Which of 12 crystals of space group P4/mmm has a shear modulus of 134.7 GPa, within 7.0 GPa, is examined here with r2SCAN in the unnamed code, the shear modulus being calculated for one candidate at a time.

Earlier calculations provide the mean nearest-neighbour distance for each candidate, as summarized below.

| candidate | mean nearest-neighbour distance (Å) |
|---|---|
| Al4Ni3Ru | 2.4986 |
| RhRu | 2.6668 |
| NbIrRu2 | 2.7437 |
| ZrHfCO | 2.2925 |
| ZrHfN2 | 2.2767 |
| ZrAg | 3.0052 |
| AlRu2Si | 2.5256 |
| RbKBr2 | 3.4926 |
| MgZr2As3Cl | 2.6592 |
| CoNiSn2 | 2.7031 |
| Hf2CN | 2.2913 |
| GaAlN2 | 2.0665 |

In earlier results for crystals of space group P4/mmm, crystals with a larger mean nearest-neighbour distance were mostly found to have a lower shear modulus, and this was taken into account in choosing the next candidate.

Calculation of CoNiSn2 as the first candidate yields 15.6 GPa. The result lies below the target. Accordingly, GaAlN2, whose mean nearest-neighbour distance of 2.0665 Å is smaller, is calculated next and gives 193.3 GPa. A linear estimate from the two most recent results suggests a mean nearest-neighbour distance of roughly 2.2764 Å. The closest candidate left is ZrHfN2, at 2.2767 Å, which yields 161.6 GPa. Linear estimation based on the previous two results points to a mean nearest-neighbour distance of about 2.4551 Å. Accordingly, Al4Ni3Ru, with 2.4986 Å, is calculated next, giving 102.8 GPa. A straight line through the last two results places the target at a mean nearest-neighbour distance of about 2.3782 Å. Of the remaining candidates, ZrHfCO comes nearest (2.2925 Å) and gives 135.0 GPa. This crystal meets the target within the tolerance and is thus the one being looked for.